Selecting a crystal with a target formation energy from crystals of space group Imm2 that contain phosphorus

The question addressed here is which of 12 crystals of space group Imm2 that contain phosphorus has a formation energy of -0.8180 eV/atom, within 0.0100 eV/atom. The formation energy is calculated with MACE-MPA-0 in MACE 0.3.16 for one candidate at a time.

The table below gives the volume per atom of the candidates, taken from earlier calculations.

| candidate | volume per atom (Å³) |
|---|---|
| GaIn2AsP2 | 25.635 |
| Ga3BiAsP | 25.427 |
| Nb2AsP | 16.500 |
| Al2GaAsP2 | 21.607 |
| Ga5As3P2 | 22.456 |
| In3As2P | 28.528 |
| Ga5As4P | 23.040 |
| Ga5AsP4 | 21.392 |
| Ga3AsP2 | 21.739 |
| Ga5P3N2 | 16.816 |
| AlGa2As2P | 22.577 |
| Ga7AsP6 | 21.248 |

The choice of candidates is guided by earlier results for crystals of space group Imm2 that contain phosphorus, in which the formation energy is mostly higher where the volume per atom is larger.

Starting with Al2GaAsP2, the calculation gives a formation energy of -0.5232 eV/atom. Since this is too high, a crystal with a smaller volume per atom is taken next: Nb2AsP, with a volume per atom of 16.500 Å³, which gives -0.8119 eV/atom. With this result, the crystal in question is identified as the one that was sought, after two runs in total.